## Finding the pressure for a target density in MgCu2O4 (I4_1/a)

The workflow varies the pressure for MgCu2O4 (I4_1/a). It stops when the calculated density is within 0.01 g/cm³ of 5.23 g/cm³. All runs use PBE in Quantum ESPRESSO. Only the settings 0, 1.5, 3 and 6 GPa are available for runs.

The first run is at 0 GPa. It gives 5.12 g/cm³. The current value is too low. It is known that pressure raises the density. The search therefore moves to 1.5 GPa, which gives 5.18 g/cm³. A straight line through the last two runs reaches the target at about 2.8 GPa. The nearest available setting is 3 GPa. The run at 3 GPa gives 5.24 g/cm³. This meets the tolerance. The workflow ends the search.